Search over pressure for the target lattice parameter a of TiMoCN (R3m)

Runs with r2SCAN in VASP determine at which pressure the lattice parameter a of TiMoCN (R3m) equals 3.0122 Å, within 0.0020 Å. The search is limited to the settings 0, 3, 6 and 9 GPa.

Starting at 0 GPa, the calculation gives 3.0350 Å. The value so far is too high. Since pressure usually shortens the lattice parameters, the search moves to 6 GPa, which gives 3.0163 Å. The direction is right, the step too small. A run further on, at 9 GPa, yields 3.0073 Å. The target of 3.0122 Å lies between the results for 6 GPa and 9 GPa, which are neighbouring settings, but neither result falls within the tolerance. The closest is 6 GPa, with 3.0163 Å. A straight line between the two results reaches the target at about 7.4 GPa.

The table below gives each run in turn, in the order in which it was made.

```
pressure (GPa)   a (Å)
0               3.0350
6               3.0163
9               3.0073
```